At which strain along [100] under uniaxial stress does the volume per atom of NaMgF3 (Pnma) come to 11.93 Å³, within 0.01 Å³? Calculations with PBE+D3, run in SIESTA, are used to find out. The settings open to calculation are limited to 0, +1.5, +3 and +4.5 %.

At 0 %, the first calculation gives 11.84 Å³. At this stage the result is too low. It is known that stretching a crystal usually gives it more volume, so the search moved to +1.5 %, which gave 11.93 Å³. That is close enough to the target of 11.93 Å³, and the search stops after two runs.